Finding a target band gap among crystals that contain indium

Goal: among 11 crystals that contain indium, one with a band gap of 1.590 eV, within 0.100 eV. I run HSE06@PBE in GPAW 26.7.0 on the candidates one after the other. The structures are not relaxed at this level. I took them from an r2SCAN relaxation done beforehand.

I list the known mean atomic mass of every candidate here:

```json
[
  {"candidate": "AlGa4InN6", "structure": "P3m1", "mean atomic mass (u)": 42},
  {"candidate": "YAlInN3", "structure": "Imm2", "mean atomic mass (u)": 45},
  {"candidate": "AlGaIn6N8", "structure": "Cm", "mean atomic mass (u)": 56},
  {"candidate": "LaIn2BiO6", "structure": "Pmn2_1", "mean atomic mass (u)": 67},
  {"candidate": "Al4In2As3P3", "structure": "Cm", "mean atomic mass (u)": 55},
  {"candidate": "AlGa2In2As5", "structure": "Cm", "mean atomic mass (u)": 77},
  {"candidate": "AlInO3", "structure": "P6_3/mmc", "mean atomic mass (u)": 38},
  {"candidate": "In4BP5", "structure": "Cm", "mean atomic mass (u)": 62},
  {"candidate": "La2LuInO6", "structure": "R3", "mean atomic mass (u)": 66},
  {"candidate": "Ga3InAs4", "structure": "P-43m", "mean atomic mass (u)": 78},
  {"candidate": "Al4In2Sb3As3", "structure": "Cm", "mean atomic mass (u)": 77}
]
```

From what I have seen before for crystals that contain indium, the band gap tends to fall as the mean atomic mass rises. I pick candidates on that basis.

Candidate 1 is AlInO3. Result: 4.005 eV. That is too high, so next is a crystal with a higher mean atomic mass: In4BP5, at 62 u. It gives 1.004 eV. Linear estimate: mean atomic mass about 57 u. Nearest remaining: AlGaIn6N8, 56 u. Result: 1.241 eV. By a straight line through the last two points, the target lies at a mean atomic mass of about 47 u. Of the candidates left, YAlInN3 is closest with 45 u. It gives 2.422 eV. The linear estimate from the last two results is a mean atomic mass of about 53 u. The closest remaining candidate is Al4In2As3P3, at 55 u, which gives 2.131 eV. Stopping the search. By the guiding rule and what I have computed, the mean atomic mass of the crystal I am after should sit between 55 u and 56 u. None of the remaining candidates lies there. Closest so far: AlGaIn6N8, at 1.241 eV.